Here the candidates are 9 crystals that contain bismuth, and the target is a mean nearest-neighbour distance of 2.17 Å within 0.02 Å. We compute it with PBEsol in GPAW 26.7.0 for one crystal at a time.

As a guide we use the mean atomic mass, known for all candidates and listed below.

| candidate | mean atomic mass (u) |
|---|---|
| Mg6Bi3As (Cm) | 84.8 |
| RbTl2BiI6 (Fm-3m) | 146.5 |
| FeMoBiP (P3m1) | 97.9 |
| AlGaBiAs (I2_12_12_1) | 95.2 |
| GeBi2S4 (I-4m2) | 88.4 |
| GaInBiP (R3m) | 106.1 |
| Bi2Sb2Te3Se3 (C2/m) | 128.1 |
| KSn2BiO6 (P4/mmm) | 58.1 |
| AuPd2Bi (Heusler) | 154.7 |

In earlier work on crystals that contain bismuth, crystals with a higher mean atomic mass mostly had a larger mean nearest-neighbour distance. We rely on this trend, within crystals that contain bismuth, to pick the next candidate.

Our first candidate, GeBi2S4, gives 2.72 Å. The value exceeds the target, so KSn2BiO6, with a lower mean atomic mass of 58.1 u, comes next and gives 2.18 Å. We have found the crystal we were looking for, after two runs.